Here the task is to find which biaxial strain in the (0001) plane gives WMoSe2S2 (P-6m2) a mean nearest-neighbour distance of 2.442 Å, within 0.001 Å, and PBE+D3(BJ) calculations in GPAW 26.7.0 do the work. Now, runs can be done at -4.5, -3, -1.5 and 0 %, but not at any other setting.

The first run is at 0 %, and it comes out at 2.466 Å.

What we have so far is too high. Physics helps here: stretching a crystal usually moves its atoms apart. Following that, the next setting is -1.5 %, and it gives 2.457 Å.

A straight line through the last two runs reaches the target at about -4.0 %. The nearest setting we can use is -4.5 %, and it gives 2.442 Å.

So we have hit the target of 2.442 Å within the tolerance, and it took three runs in total.

If you want the whole sequence at a glance, every run so far is in the table below, in the order it was made.

| strain (%) | mean nearest-neighbour distance (Å) |
|---|---|
| 0 | 2.466 |
| -1.5 | 2.457 |
| -4.5 | 2.442 |